Calculations with WC, performed in SIESTA, are used to find the share of Tl replaced by Mg that brings the density of YTl (CsCl type) to 7.520 g/cm³ within 0.300 g/cm³. The set of settings for which runs are possible is limited to 0, 33.3, 66.7 and 100 %.

A first run at 100 % gives 3.539 g/cm³. With the first run placed at the extreme setting and its value too low, all remaining candidates lay on one side. Of these, 33.3 % was calculated next and yielded 7.409 g/cm³. This result meets the target within the tolerance. The search was accordingly concluded, two runs having been made in all.